Goal: find the thickness of a film with (010) faces at which MgSb2 (P2_1/m) has a mean nearest-neighbour distance of 2.863 Å, within 0.002 Å. We use PET-OMat-S calculations in UPET 0.3.1. The data set covers 4, 6.1, 8.1 and 10.1 Å and no other settings.

The search begins at 6.1 Å, with a result of 2.859 Å. This is below the target, and the direction is not yet known. The next run is at 4 Å and gives 2.809 Å. Wrong direction. A run at 10.1 Å, on the other side, gives 2.880 Å. The runs at 6.1 Å and 10.1 Å are on either side of the target. A run at 8.1 Å in between gives 2.863 Å. This matches the target of 2.863 Å within the tolerance. The search stops after four runs.